Here, 11 crystals that contain hafnium are candidates. One of them should have a band gap of 2.6 eV, within 0.2 eV. The candidates are calculated one by one with PBE, using CP2K 2026.2. The crystal structures were relaxed beforehand with PBEsol. This is a different method.

The mean atomic mass is already known for each candidate. It is listed below.

| candidate | structure | mean atomic mass (u) |
|---|---|---|
| Zr2HfRuN2 | Amm2 | 82 |
| Hf3TiN4 | P2_1/m | 80 |
| Zr2Hf2CN3 | R3m | 74 |
| ZrHf2SnO8 | P-4m2 | 58 |
| Ba4ZrHfTi2O12 | I4/mmm | 55 |
| Hf3Ru3As2P | P-6 | 113 |
| CaHfO2F2 | R3m | 48 |
| Hf3SiO8 | I-42m | 58 |
| Zr2Hf2CN3 | Imm2 | 74 |
| HfTiO4 | C2 | 48 |
| HfTi3O8 | P2/m | 38 |

Among crystals that contain hafnium, a higher mean atomic mass has mostly been found together with a smaller band gap. The choice of candidates is guided by this.

1. For Hf3Ru3As2P, taken first, a band gap of 0.0 eV is found.
2. The value is too low. The next candidate, Zr2HfRuN2, has a lower mean atomic mass (82 u). For it, 0.0 eV is obtained.
3. Too low a value is found. Next comes Ba4ZrHfTi2O12, whose mean atomic mass is lower, at 55 u. The result is 2.3 eV.
4. This is too low. So a crystal with a lower mean atomic mass is taken next: HfTiO4, with 48 u. It gives 2.5 eV.

This crystal meets the requirement. The search is finished after four runs.